A longitudinal speed of sound of 5.11 km/s, within 0.10 km/s, is the target for a search among 13 crystals that contain germanium. The calculations use SevenNet-l3i5 in SevenNet 0.13.0, one candidate after another.

Earlier calculations give the mean nearest-neighbour distance of each candidate:

| candidate | structure | mean nearest-neighbour distance (Å) |
|---|---|---|
| Al2Ni9Ge | P4/mmm | 2.5134 |
| GeSn | Pmma | 2.5939 |
| TiNbSi3Ge | C2 | 2.5819 |
| Ni6IrRuSi6Ge2 | R3 | 2.3489 |
| MnPtGe | P6_3/mmc | 2.6077 |
| ZnGe2O5 | Cmcm | 1.8836 |
| GeSb2O6 | R3 | 1.9947 |
| ScCdGe | P6_3mc | 2.7698 |
| Mg2TiGeO6 | R3 | 1.9188 |
| Hf2SiGe3N8 | Cm | 1.9623 |
| TiGeC2 | P3m1 | 2.0076 |
| MgIn2GeO6 | R3 | 1.9951 |
| FeRhGe | P-62m | 2.5119 |

For crystals that contain germanium, earlier results link a larger mean nearest-neighbour distance to a lower longitudinal speed of sound in most cases. The choice of the next candidate follows this trend.

1. First comes TiGeC2. Its longitudinal speed of sound is 7.33 km/s.
2. Since the value lies above the target, FeRhGe is chosen next for its larger mean nearest-neighbour distance of 2.5119 Å. It yields 5.10 km/s.

This is the crystal that was looked for, and the search stops here.